Goal: one of 11 crystals of space group P2/c with a band gap of 3.016 eV, within 0.100 eV. Candidates are calculated singly with PBEsol in FLEUR. For the structures, I used the result of a relaxation with r2SCAN done before these runs.

The candidates and their known mean atomic mass are as follows.

```
candidate  mean atomic mass (u)
NbInO4                     45.3
AgAuTe4                   135.9
TaNbAs4                    95.6
ZnWO4                      52.2
MnWO4                      50.5
NaAuTe4                   121.7
NbGaO4                     37.8
Hf2N2O                     80.2
Sc3InN4                    38.2
LuTaO4                     70.0
ScNbO4                     33.6
```

In earlier results for crystals of space group P2/c, the band gap mostly went down when the mean atomic mass went up. This guides the search.

The search begins with MnWO4. Its band gap is 0.726 eV. The result is below the target. Next is ScNbO4, with a lower mean atomic mass of 33.6 u, which gives 3.528 eV. A linear estimate from the last two results gives a mean atomic mass of roughly 36.7 u. The closest remaining candidate is NbGaO4 (37.8 u), which yields 3.071 eV. That matches the target of 3.016 eV within the tolerance, and I stop after three runs.